Exercise: the volume per atom of Ag2GePbSe4 (I-4) as a function of the strain along [110] under uniaxial stress

Suppose we need Ag2GePbSe4 (I-4) with a volume per atom of 29.916 Å³, within 0.007 Å³. Which strain along [110] under uniaxial stress achieves this? Calculations with MACE-MPA-0 in MACE will tell. Calculations are available only at the following settings: -1, 0, +1 and +2 %.

Starting at 0 %, the calculation yields 29.847 Å³. The value so far is too low. Because stretching a crystal usually gives it more volume, the next setting should lie on the side this indicates, so we try +2 %. It gives 29.930 Å³. The results at 0 % and +2 % bracket the target. At +1 %, in between, we obtain 29.893 Å³. Here the search ends without success. The results for +1 % and +2 %, two neighbouring settings, bracket the target of 29.916 Å³, and neither is close enough. We report +2 % as the closest, with 29.930 Å³. A straight line between the two would reach the target at about +1.6 %.

For reference, all runs from this exercise are collected here in the order they were carried out.

| strain (%) | volume per atom (Å³) |
|---|---|
| 0 | 29.847 |
| 2 | 29.930 |
| 1 | 29.893 |